**Search among crystals that contain tellurium for a target density**

We search 12 crystals that contain tellurium for a density of 8.71 g/cm³, within 0.20 g/cm³. Each candidate is calculated in turn with MACE-MPA-0 in MACE.

Known values of the mean atomic mass for all candidates:

| candidate | structure | mean atomic mass (u) |
|---|---|---|
| ZnCuTeS | R3m | 72.1 |
| YScAsTe | Cm | 84.1 |
| MgBe3Te2S2 | R3m | 46.3 |
| SnTeO5 | Pnma | 46.6 |
| CdTe4S | Pmn2_1 | 109.1 |
| CuPbTe2 | P4/nmm | 131.5 |
| HgPt2Te3 | P-3m1 | 162.3 |
| Hg3TeSeS | P3m1 | 140.1 |
| Zn2Cd2HgTe5 | Cm | 119.4 |
| Ba2Hf2Te3Se3 | P-6m2 | 125.1 |
| Mg4Te3Se | P-4m2 | 69.9 |
| SnPb3TeSe3 | Cm | 138.1 |

Earlier results for crystals that contain tellurium show that those with a higher mean atomic mass mostly have a higher density. This guides the choice. CdTe4S is calculated first. The density is 5.52 g/cm³. The result falls short of the target. We move to Hg3TeSeS, with a higher mean atomic mass of 140.1 u, and get 7.31 g/cm³. Too low. Next is HgPt2Te3, whose mean atomic mass is higher at 162.3 u. The result is 10.28 g/cm³. The search stopped after three runs. According to the results and the search rule, the wanted mean atomic mass lies between 140.1 u and 162.3 u. No untried candidate has a mean atomic mass in this range. The closest result was 7.31 g/cm³, for Hg3TeSeS.